The aim is to find the biaxial strain in the (001) plane at which LaFe4P12 (Im-3) has a density of 5.20 g/cm³, to within 0.01 g/cm³. Calculations were performed with PBEsol using Quantum ESPRESSO 7.5. Results exist for the settings 0, +0.75, +1.5 and +2.25 % only. Intermediate settings were not computed.

The search begins at 0 %, where the result is 5.25 g/cm³. As stretching a crystal usually lowers its density, and the value obtained so far was too high, the search continued with +0.75 %. The result was 5.19 g/cm³. This is within the tolerance, and the search ends here. For reference, interpolation between the runs gives about +0.625 % for exactly 5.20 g/cm³.